This page records a search among 13 crystals of space group Im-3m for a shear modulus of 18.1 GPa (tolerance 4.0 GPa). Calculations were done one by one with MACE-MPA-0 in MACE.

The table below gives the mean nearest-neighbour distance of each candidate, taken from earlier calculations.

| candidate | mean nearest-neighbour distance (Å) |
|---|---|
| Ti4Co7Si6 | 2.3885 |
| TiNb3Al12 | 2.8106 |
| Zn3Ni12Ge | 2.5235 |
| Li4Mg3Hg | 2.9251 |
| Ba4TiSn3O12 | 2.2256 |
| Ba4Hf3NbO12 | 2.2644 |
| NbMo7 | 2.7503 |
| Mn3FeNi12 | 2.5096 |
| Ta7W | 2.8553 |
| Cs4SnPb3Br12 | 3.2323 |
| V7Rh | 2.5953 |
| AgTe3 | 3.0711 |
| Fe7W | 2.5064 |

For crystals of space group Im-3m, earlier results point to a pattern: a larger mean nearest-neighbour distance usually comes with a lower shear modulus. That is what I went by here.

I began with V7Rh and got 59.3 GPa.

Too high. I moved to Li4Mg3Hg, whose mean nearest-neighbour distance is larger at 2.9251 Å, and got 14.7 GPa.

This crystal fits the target within the tolerance, and I stopped the search after two runs.